We search among 12 crystals that contain germanium for one whose longitudinal speed of sound equals 7.3 km/s to within 0.1 km/s. Each candidate is calculated in turn, using PW91 in VASP 6.6.1.

Earlier calculations give the mean nearest-neighbour distance of each candidate, and these values are listed in the table below.

```
candidate     structure  mean nearest-neighbour distance (Å)
SiGe          NiAs type                               2.6512
Ni3Ge        Cu3Au type                               2.5328
GeSnO4             Cmmm                               1.9571
SiGe5             P-3m1                               2.4645
SiGeO4             Cmmm                               1.8252
SiGe        zinc blende                               2.4310
SiGe           wurtzite                               2.4263
TiNiGe     half-Heusler                               2.4554
ZrPtGe     half-Heusler                               2.6913
GeS           rock salt                               2.7205
Si7Ge8Sn          P-4m2                               2.4515
Si6GeSn             R3m                               2.4242
```

Among crystals that contain germanium, a larger mean nearest-neighbour distance has mostly gone together with a lower longitudinal speed of sound in earlier results, and the search uses this to decide which candidate to try.

The first candidate is SiGe5, and its longitudinal speed of sound comes out as 5.1 km/s. Being below the target, the result points toward a smaller mean nearest-neighbour distance, so we calculate GeSnO4 (1.9571 Å) and find 7.3 km/s. Because this result meets the target of 7.3 km/s within the tolerance, this crystal is the one the search was after.